**How to search crystals of space group Cm for a target Debye temperature**

Which of these 16 crystals of space group Cm has a Debye temperature of 576.07 K, to within 20.00 K? To find out, we calculate the Debye temperature for one candidate at a time, using PBEsol in the unnamed code.

We already know the mean atomic mass of every candidate. It is shown in the table below.

\begin{tabular}{lr}
\hline
candidate & mean atomic mass (u) \\
\hline
LuYO3 & 62.37 \\
Hg4SeS3 & 122.19 \\
ZnCd3HgS5 & 76.35 \\
ZnHgSe2 & 105.98 \\
NbGa2SbO8 & 40.18 \\
AlGa3PN3 & 38.64 \\
Mg2Cd2Se3S & 67.80 \\
Sc2NbSbO8 & 36.05 \\
Al3In5As4P4 & 67.41 \\
Sc2SiSnO7 & 31.70 \\
Al2GaCd3Bi3Te3 & 122.55 \\
Cu4SiGeTe6 & 93.37 \\
B2PN & 16.65 \\
Sc2SiGeO7 & 27.51 \\
Li2GeSe3 & 53.90 \\
ZrHf3Si8 & 70.95 \\
\hline
\end{tabular}

Earlier calculations on crystals of space group Cm show a trend that guides our choice: crystals of this kind with a higher mean atomic mass mostly have a lower Debye temperature. First we take ZnCd3HgS5, for which the Debye temperature is 223.35 K. Too low. So the next pick has a lower mean atomic mass. Sc2NbSbO8, with 36.05 u, gives 480.44 K. If we draw a straight line through the last two results, it reaches the target at a mean atomic mass of roughly 21.06 u. The closest remaining candidate is B2PN (16.65 u), which gives 1314.65 K. Joining the last two results with a straight line points to a mean atomic mass near 33.83 u. We choose Sc2SiSnO7, whose mean atomic mass of 31.70 u is closest, and get 497.02 K. A linear estimate from the last two results suggests a mean atomic mass of about 30.24 u. Among the crystals still left, Sc2SiGeO7 is nearest, at 27.51 u. Its result is 570.73 K. We can stop here: this crystal meets the target of 576.07 K.